Among 12 single layers that contain sulfur, one was sought with a minimum direct gap of 1.677 eV, within 0.070 eV. The SCAN calculations, run in GPAW, took one candidate at a time.

The mean nearest-neighbour distance of the candidates had been calculated before, and the values appear in the table below.

| candidate | mean nearest-neighbour distance (Å) |
|---|---|
| GaInSeS | 2.4986 |
| PtS2 | 2.3764 |
| In2SeS | 2.5830 |
| ZnAl2S4 | 2.2541 |
| GaS | 2.3432 |
| SnSeS | 2.6274 |
| Sb2S3 | 2.7100 |
| MoSeS | 2.4457 |
| GeSeS | 2.4677 |
| AlS | 2.3133 |
| InBiS3 | 2.6636 |
| Ga2SeS | 2.4021 |

For single layers that contain sulfur, earlier results suggested that a larger mean nearest-neighbour distance usually meant a smaller minimum direct gap, so the search followed that lead.

1. The search began with Ga2SeS, which gave 2.735 eV.
2. That was too high, so the next candidate had a larger mean nearest-neighbour distance: SnSeS, with 2.6274 Å. It gave 1.716 eV.

With that result, the search had found its crystal after two runs.